Matching a set mean nearest-neighbour distance among crystals that contain sulfur

Target: a mean nearest-neighbour distance of 2.3430 Å, within 0.0080 Å, among 8 crystals that contain sulfur. Calculations run one candidate at a time, with SG4 in VASP 6.6.1.

The mean atomic mass is already known for every candidate and is listed below.

```
candidate	mean atomic mass (u)
In3CuSb2S2 (P-4m2)	89.5
AlCuS2 (Pmn2_1)	38.7
ZnCdSeS (Pmm2)	72.2
In4Cu4Se7S (Imm2)	81.1
Cu2ZnSnS4 (I-4)	54.9
Cu2SiS3 (Cmc2_1)	41.9
Ga2TeSeS (Cc)	75.6
Ga3CuP2S2 (P-4m2)	49.8
```

In crystals that contain sulfur, mean atomic mass is a useful guide, since earlier results mostly pair a higher mean atomic mass with a larger mean nearest-neighbour distance. The first candidate is AlCuS2. Its mean nearest-neighbour distance comes out as 2.2159 Å. To raise the result, the next crystal has a higher mean atomic mass: Cu2ZnSnS4, at 54.9 u. Its calculation gives 2.2998 Å. Since the value is too low, ZnCdSeS is tried next for its higher mean atomic mass of 72.2 u. It gives 2.4189 Å. Search closed without a match. The results so far and the search rule put the wanted mean atomic mass between 54.9 u and 72.2 u, but no untried candidate falls in that range. Closest: Cu2ZnSnS4, at 2.2998 Å.